## Picking one of the crystals that contain antimony by its isotopically pure lattice thermal conductivity at 300 K

The goal is an isotopically pure lattice thermal conductivity at 300 K of 11 W/(m K), within 1 W/(m K). The candidates are 14 crystals that contain antimony. We compute them one by one using r2SCAN in the unnamed plane-wave code. For each candidate, the mean atomic mass is already known. Here it is:

```
candidate     structure  mean atomic mass (u)
AlGaIn2Sb4        P-4m2                 101.7
In5SbAs3P           R3m                  95.2
Ga2InSb3           Imm2                 103.3
Ga3SbAs2          I-4m2                  80.1
GaIn3Sb4           Pmm2                 112.7
InSb        zinc blende                 118.3
Al7Sb6As            R3m                  71.0
AlGa3Sb4           P3m1                  90.4
Al2In3Sb5         I-4m2                 100.7
AlGa4Sb5          I-4m2                  91.5
GaInSbAs         Pmc2_1                  95.3
Al6SbP5            P3m1                  36.5
GaB2SbAs2          P3m1                  60.5
In4SbAsP2         I-42m                  89.7
```

Among crystals that contain antimony, earlier results link the two properties. A higher mean atomic mass mostly comes with a lower isotopically pure lattice thermal conductivity at 300 K. That guides the next choice.

We calculate Al7Sb6As first and get 38 W/(m K).

The result is too high, so the next mean atomic mass should be higher. GaIn3Sb4 has 112.7 u. It gives 12 W/(m K).

That result falls inside the tolerance. The search ends here with this crystal, after two runs.